For GaInO3 (P6_3/mmc), we search for the biaxial strain in the (0001) plane at which the strain normal to the plane equals -1.564 % within 0.100 %. All runs use PBE in VASP 6.6.1. Runs are possible at -1.6, -0.8, +0.8 and +1.6 %, and at no other setting.

The search begins at -1.6 %, which gives 1.472 %. The current result is too high. We use the fact that a crystal that is stretched in a plane usually gets thinner across it and choose +0.8 % as the next setting. This run gives -0.758 %. The last two runs, joined by a straight line, reach the target near +1.67 %. The run at +1.6 %, the nearest setting, returns -1.524 %. This matches the target -1.564 % within the tolerance, so no further run is needed. The search uses three runs.